We calculate the volume per atom of AlGa3O6 (R3) with PET-OMat-S in UPET 0.3.1 at several values of the biaxial strain in the (0001) plane until it equals 9.56 Å³ within 0.03 Å³. The search is restricted to the settings -1.5, 0, +1.5 and +3 %.

Start at +1.5 %, which gives 9.94 Å³. Stretching a crystal usually gives it more volume. With the value too high, the search moves to 0 %, which gives 9.74 Å³. The last two runs, joined by a straight line, point to about -1.4 %. At -1.5 %, the closest available, the result is 9.55 Å³. The target of 9.56 Å³ is met within the tolerance, and the search stops here.

The table lists every run above in order of execution.

| strain (%) | volume per atom (Å³) |
|---|---|
| 1.5 | 9.94 |
| 0 | 9.74 |
| -1.5 | 9.55 |